Finding a crystal with a given density of states near the Fermi level among crystals of two elements

The aim was to find, among 9 crystals of two elements, a crystal with a density of states near the Fermi level of 0.558 states/eV per atom within 0.010 states/eV per atom. Calculations used SCAN in VASP, one candidate after another. Structural relaxation had been done with rev-vdW-DF2 before these calculations.

The known mean atomic mass of every candidate is listed below.

```
candidate	structure	mean atomic mass (u)
CrS2	CdI2 type	38.71
Si5Pb3	P3m1	95.25
P2Te	P4/nmm	63.18
In4Se3	R-3m	99.46
ReTe2	CdI2 type	147.14
ReTe2	P6_3/mmc	147.14
Ta2Te	P4/nmm	163.17
Al4Se3	R-3m	49.26
Bi2Te	P4/nmm	181.85
```

The choice of candidates followed a trend from earlier results for crystals of two elements. In these, the mean atomic mass and the density of states near the Fermi level mostly rise together.

The first calculation, for CrS2, gives 0.487 states/eV per atom. The value is too low. The next candidate, P2Te, has a higher mean atomic mass of 63.18 u and gives 0.341 states/eV per atom. The result for P2Te moved away from the target, against the rule of thumb. The mean atomic mass is not all that counts. To raise the result, we chose ReTe2 (CdI2 type), whose mean atomic mass is higher (147.14 u). This gives 0.558 states/eV per atom. Its value matches 0.558 states/eV per atom within the tolerance, so this crystal is the one we looked for.